Density of TaWS4 (P-6m2) as a function of biaxial strain in the (0001) plane

Task: find the biaxial strain in the (0001) plane at which TaWS4 (P-6m2) has a density of 6.93 g/cm³, give or take 0.03 g/cm³. Each run uses r2SCAN+D3(BJ) in VASP 6.6.1. We can only run the calculations at -1.5, 0, +1.5 and +3 %.

The first run is at 0 %. It gives 7.30 g/cm³. The result so far is too high. Physics gives a guide here: stretching a crystal usually lowers its density. Following it, we choose +1.5 % and obtain 7.12 g/cm³. From the last two runs, a linear estimate gives roughly +3.1 %. The closest setting we can use is +3 %. There the value is 6.94 g/cm³. That is close enough to 6.93 g/cm³. The search stops after three runs.